Using r2SCAN in the unnamed code, we look for the share of S replaced by Se at which the volume per atom of LiGaS2 (I-42d) equals 22.4 Å³ to within 0.2 Å³. The choice is limited to 0, 25, 50, 75 and 100 %. Runs at other settings are not possible.

A first run at 100 % yields 23.3 Å³. Because the first run already sat at the end of the range and came out too high, every remaining setting lies on one side of it. We therefore continued with 75 % and obtained 22.5 Å³. The result lies within the tolerance, which completes the search after two runs.